The question is which shear strain between [11-20] and [1-100] gives HC (P-3m1) a minimum direct gap of 3.63 eV, within a tolerance of 0.01 eV. Each step is a calculation with PBE+D3(BJ), carried out in Quantum ESPRESSO 7.5. Runs are available at 0, +1.5, +3 and +4.5 % and at no other settings.

A first calculation at 0 % yields 3.77 eV.

The search began at the edge of the range, where the result turned out too high. That narrowed the options to settings on one side only, and the following run, with +3 %, gives 3.63 eV. This is within the tolerance of the target value, so no further runs are needed.